At which biaxial strain in the (100) plane does Sr2TiRuO6 (I4/m) have a mean nearest-neighbour distance of 2.126 Å? A deviation of up to 0.001 Å is accepted. The search uses PBE calculations run in CP2K. The set of accessible settings is limited to -0.5, 0, +0.5 and +1 %.

A first run at +0.5 % gives 2.134 Å. The last result was too high. It follows from physics that stretching a crystal usually moves its atoms apart. The search accordingly proceeds to 0 %. The run gives 2.130 Å. A linear estimate from the last two runs gives about -0.50 %. The closest setting available is -0.5 %. The run there gives 2.126 Å. The tolerance is met. The search concludes with three runs in total.